### A target maximum zone-centre phonon frequency without LO shift among crystals that contain antimony

Among 11 crystals that contain antimony, the aim is to find a crystal with a maximum zone-centre phonon frequency without LO shift of 376.4 cm⁻¹, within 9.0 cm⁻¹. Each candidate is calculated in turn, using LDA in CP2K. For each candidate, the volume per atom is known from previous calculations. The values are as follows.

\begin{tabular}{lr}
\hline
candidate & volume per atom (Å³) \\
\hline
Ca2CdSb (Amm2) & 27.840 \\
AlGa3Sb4 (P-4m2) & 27.928 \\
K3Sb (Fm-3m) & 34.589 \\
SbAsSe3 (R3m) & 23.569 \\
AlBSbAs (Pmm2) & 20.030 \\
Sb4TeSe5 (Cm) & 26.653 \\
GaAlSb2 (R3m) & 28.093 \\
GaIn3Sb4 (P-43m) & 32.227 \\
Bi3SbSe6 (R3m) & 26.824 \\
SnSb2Te4 (R-3m) & 31.137 \\
BiSbTeSe2 (R3m) & 28.167 \\
\hline
\end{tabular}

Earlier results for crystals that contain antimony indicate that a larger volume per atom mostly goes with a lower maximum zone-centre phonon frequency without LO shift, and the workflow uses this to choose among the candidates. Starting the search, Bi3SbSe6 is calculated first and gives 196.9 cm⁻¹. Since the result lies below the target, a crystal with a smaller volume per atom is taken next: AlBSbAs, at 20.030 Å³, which gives 567.9 cm⁻¹. Following a straight line through the previous two results, the target should lie at a volume per atom near 23.537 Å³. Of the crystals not yet calculated, SbAsSe3 (23.569 Å³) is closest, giving 227.0 cm⁻¹. With the results in hand, the search comes to an end without a crystal that fits. Both the guiding rule and the values so far indicate a volume per atom between 20.030 Å³ and 23.569 Å³ for the wanted crystal, but the untried candidates all fall outside that range. The best approach to 376.4 cm⁻¹ was SbAsSe3's, at 227.0 cm⁻¹.